At which biaxial strain in the (100) plane does GePb2C (Cm) have a density of 8.936 g/cm³, to within 0.020 g/cm³? Calculations with PBEsol in the unnamed plane-wave code are used to answer this. At present, the calculations can be carried out at -3, -2, -1 and 0 % only.

The first run, at 0 %, gives 8.732 g/cm³. The value so far is too low. Because stretching a crystal usually lowers its density, the next run uses -2 %, which gives 8.941 g/cm³.

Here the result falls within the tolerance around the target 8.936 g/cm³, and the search ends. For exactly 8.936 g/cm³, the interpolated setting is about -1.95 %.